This search finds the pressure that brings the mean nearest-neighbour distance of Pt2Si (I4/mmm) to 2.446 Å, with a tolerance of 0.001 Å. All runs were done with PBEsol in GPAW. For this question, the choice is limited to 0, 2, 4, 6 and 8 GPa, since those are the only settings at which runs are possible.

At 2 GPa, the result is 2.460 Å.

At this point the result is too high. It is known that pressure usually brings the atoms closer together. Following that, the next run uses 4 GPa, and the value there is 2.453 Å.

A straight line through the last two runs reaches the target at about 6.0 GPa. The nearest available setting is 6 GPa, which gives 2.446 Å.

This is acceptably close to the target of 2.446 Å, so the search is complete.